**Determination of the pressure at which AgCl (rock salt) attains a prescribed minimum direct gap**

For AgCl (rock salt), the pressure is sought at which the minimum direct gap equals 3.215 eV within a tolerance of 0.020 eV. The calculations are done with PBEsol in FLEUR. The crystal structures had been relaxed with PBE before these calculations. A run may be performed at each of the settings 0, 2, 4, 6 and 8 GPa, but at no other setting.

At 0 GPa, the first calculation yields 2.758 eV. The first run, at the extreme setting, gave a value that was too low, which leaves only one direction open. The run at 4 GPa comes next and yields 2.995 eV.

The straight line through the two most recent results meets the target at roughly 7.7 GPa. At 8 GPa, the nearest setting available, the result is 3.203 eV. This result is acceptable within the tolerance, which ends the search.